We searched 10 crystals of space group I-4m2 for a crystal whose band gap equals 2.6 eV to within 0.2 eV, calculating one candidate at a time with r2SCAN0 in VASP. Before the properties were calculated, each structure had been relaxed at the PBE level.

The search was guided by the known mean atomic mass of each candidate, given in the table below.

| candidate | mean atomic mass (u) |
|---|---|
| GaIn2Sb3 | 111 |
| HfTiSi2O8 | 34 |
| RbZn2AsS | 65 |
| HfSi2SnO8 | 40 |
| GaIn2As3 | 87 |
| Al2B3Sb5 | 70 |
| Ga3As2P | 65 |
| Sc2GeSe4 | 68 |
| RbMg2AsS | 48 |
| GaIn2P3 | 65 |

Candidates were selected using the trend found earlier for crystals of space group I-4m2: a higher mean atomic mass mostly came with a smaller band gap.

Starting with Al2B3Sb5, we obtained 1.4 eV. Since the value fell short of the target, the next candidate had a lower mean atomic mass. This was RbMg2AsS (48 u), which gave 2.5 eV. This crystal was therefore the one sought, and the search ended.